Ba3ZrTi2O9 (Pmm2): pressure required for a target lattice parameter c

Calculations with PBEsol in Quantum ESPRESSO determine at which pressure the lattice parameter c of Ba3ZrTi2O9 (Pmm2) reaches 4.1146 Å within 0.0040 Å. Runs exist for 0, 1.5, 3 and 6 GPa and for no other setting.

At 6 GPa, the first run yields 4.0613 Å. 1.5 GPa is chosen next because the value is too low and pressure usually shortens the lattice parameters. It gives 4.1169 Å. The result matches the target of 4.1146 Å within tolerance, and no further runs are needed. Interpolation between the runs places exactly 4.1146 Å at about 1.69 GPa.